At which biaxial strain in the (100) plane does the in-plane stress of SiO2 (rutile) come to 16.9 GPa? The answer is found by calculations with BKS in LAMMPS. A deviation of up to 2.0 GPa is accepted. The available settings are limited to -2, -1, +1 and +2 %.

Run one uses -2 %. It yields -18.2 GPa. The current value is too low. It is known that more stretching needs more tensile stress. The search therefore moves to -1 %, which gives -8.9 GPa. A straight line through the last two runs reaches the target at about +1.8 %. The nearest available setting is +2 %. The run at +2 % gives 16.3 GPa. The target of 16.9 GPa is reached within the tolerance. The search stops after three runs.

The following table summarizes every run. Rows follow the order in which the runs were made.

| strain (%) | in-plane stress (GPa) |
|---|---|
| -2 | -18.2 |
| -1 | -8.9 |
| 2 | 16.3 |